Tuning the electronic permittivity of BaTiO3 (P4mm) by strain along [110] under uniaxial stress

The question is at which strain along [110] under uniaxial stress the electronic permittivity of BaTiO3 (P4mm) reaches 6.175, within 0.010. Calculations with PBEsol in Quantum ESPRESSO answer it. Runs are available only at -2.4, -1.2, 0, +1.2 and +2.4 %.

The first setting is -2.4 %. It gives 6.046. The starting setting was the most extreme one available. Its value fell short of the target. Settings on the far side do not exist, so the search moved the other way. With -1.2 %, the value is 6.116. A straight line through the last two runs reaches the target at about -0.2 %. The nearest available setting is 0 %. It gives 6.181. The search finished after three runs. The last result is within the tolerance.